The aim is to find, among 10 crystals that contain gallium, one with a band gap of 1.59 eV (tolerance 0.10 eV). Candidates are calculated one by one using r2SCAN in the unnamed code.

Earlier calculations give the following values of volume per atom for the candidates:

```
candidate   structure  volume per atom (Å³)
Ga2O3            C2/m                  10.5
GaGe2          P6/mmm                  21.7
Ga3AlN4            Pm                  11.1
Ga4AsN3         I-42m                  13.7
Al2GaP3          P3m1                  20.5
GaAlAs2         P-4m2                  22.8
Ga4PN3          I-42m                  13.3
Ga2InN3        Cmc2_1                  12.6
Ga3Se      Cu3Au type                  20.9
Na2GaCd      P6_3/mmc                  24.8
```

Earlier work on crystals that contain gallium suggests that their volumes per atom and band gaps mostly move in opposite directions, a larger volume per atom going with a smaller band gap. That guided the selection here. Starting with Ga3Se, the calculated band gap is 0.00 eV. Too low. Moving to a smaller volume per atom, the search takes Ga4PN3, at 13.3 Å³, which returns 1.12 eV. With the result too low, the next choice is Ga3AlN4, which has a smaller volume per atom (11.1 Å³). The calculation gives 2.89 eV. Draw a straight line through the last two results. It reaches the target near a volume per atom of 12.7 Å³. The closest remaining candidate is Ga2InN3 (12.6 Å³), and it gives 1.39 eV. The search ended without a match. On the results gathered and the rule that guided the search, the wanted crystal should have a volume per atom between 11.1 Å³ and 12.6 Å³, but none of the untried candidates falls in that range. The closest result was that of Ga2InN3, at 1.39 eV.